At which biaxial strain in the (100) plane does the volume per atom of Mo4Te7Se (Cm) come to 25.1 Å³, within a tolerance of 0.1 Å³? This is established through calculations with r2SCAN+rVV10 using VASP. For this purpose, computations are limited to the values -3.6, -2.4, -1.2 and 0 %.

An initial calculation at −2.4 % yields 24.3 Å³. The result so far is too low. The relation that stretching a crystal usually gives it more volume determines the side on which the search continues, and the calculation at 0 % yields 25.2 Å³.

With this result the target of 25.1 Å³ is met within the tolerance, and the search is complete. The exact target of 25.1 Å³ would, according to interpolation between the runs, be attained at about −0.27 %.